This search looks for the strain along [100] under uniaxial stress that brings the mean nearest-neighbour distance of SrLi2SnS4 (I-42m) to 2.514 Å, to within 0.002 Å, using PBE calculations in VASP. Runs are available only at the following settings: -1.2, 0, +1.2 and +2.4 %.

The first run, at +2.4 %, gives 2.523 Å.

The result is too high, and because stretching a crystal usually moves its atoms apart, the search moves to +1.2 %. This run gives 2.520 Å.

Drawing a straight line through the last two results puts the target near -1.2 %. The next run uses -1.2 % and gives 2.509 Å.

The last two runs define a straight line that meets the target at about -0.1 %. The nearest possible setting, 0 %, yields 2.517 Å.

Between -1.2 % and 0 % the result passes the target of 2.514 Å, but both values stay outside the tolerance and no further setting is available. The best result is 2.517 Å, at 0 %. A straight line through the two results reaches the target at about -0.5 %.